Among 10 crystals of space group I4/mmm, I look for one with a maximum zone-centre phonon frequency without LO shift of 178.2 cm⁻¹, allowing 3.0 cm⁻¹ either way. Each candidate is calculated separately with EAM in LAMMPS.

For every candidate I already know the mean atomic mass, as the following table shows.

| candidate | mean atomic mass (u) |
|---|---|
| WMo8 | 105.7 |
| AgPd3 | 106.8 |
| Fe4Ni | 56.4 |
| TaCo2W2 | 133.3 |
| Co2Cu | 60.5 |
| ZrTa2 | 151.0 |
| TiMo2 | 79.9 |
| Fe4Pt | 83.7 |
| Fe4Pd | 66.0 |
| AlCu8 | 59.5 |

I choose the next candidate using a trend from earlier results: in crystals of space group I4/mmm, a higher mean atomic mass mostly comes with a lower maximum zone-centre phonon frequency without LO shift.

For Co2Cu, the first crystal I calculate, the result is 267.2 cm⁻¹. Too high, so the next candidate should have a higher mean atomic mass. I pick AgPd3, with 106.8 u, which gives 206.0 cm⁻¹. A linear estimate based on the last two results points to a mean atomic mass of about 127.8 u. With 133.3 u, TaCo2W2 is the closest candidate left. It gives 224.1 cm⁻¹. I expected TaCo2W2 to come closer, but its result moved away from the target. The mean atomic mass is clearly not all that counts, so I continue. Since the value is too high, I choose a crystal with a higher mean atomic mass, namely ZrTa2 at 151.0 u. Its result is 178.9 cm⁻¹. That matches the target of 178.2 cm⁻¹, and I stop after four runs.